# Tuning the mean nearest-neighbour distance of Si2GeO6 (C222) by pressure

The aim is to find the pressure at which the mean nearest-neighbour distance of Si2GeO6 (C222) reaches 1.583 Å, within 0.002 Å. Calculations with rigid-ion Morse in LAMMPS are used to answer this. Runs can be carried out at 0, 3, 6, 9 and 12 GPa, and at no other settings.

At 0 GPa, the initial calculation yields 1.615 Å. It is known that pressure usually brings the atoms closer together. With the current value too high, the search therefore continues at 6 GPa, where the result is 1.596 Å. A straight line through the last two runs reaches the target at about 10.1 GPa. The nearest available setting is 9 GPa, which gives 1.588 Å. A linear estimate based on the last two results gives about 10.9 GPa. At 12 GPa, the nearest available setting, the value is 1.580 Å. The target 1.583 Å falls between the results for 9 GPa and 12 GPa, which are adjacent settings. Both miss the tolerance. Closest: 12 GPa, at 1.580 Å. A straight line between the two results crosses the target near 10.9 GPa.